# Setting the density of Ga7InSe7S (P3m1) through the pressure

At what pressure does the density of Ga7InSe7S (P3m1) reach 5.576 g/cm³, to within 0.030 g/cm³? This is answered with a series of rev-vdW-DF2 calculations in VASP. No intermediate settings are available, as runs are limited to 0, 1.5, 3, 4.5 and 6 GPa.

The first run, at 0 GPa, gives 4.904 g/cm³. Because pressure raises the density and the current value is too low, the workflow selects 1.5 GPa as the next setting. It returns 5.136 g/cm³.

Drawing a straight line through the two most recent points suggests about 4.3 GPa. The closest setting that can be used is 4.5 GPa, yielding 5.464 g/cm³. A straight line through the last two runs reaches the target at about 5.5 GPa. The nearest available setting is 6 GPa, which gives 5.597 g/cm³. As this falls within the tolerance, the search is complete after four runs.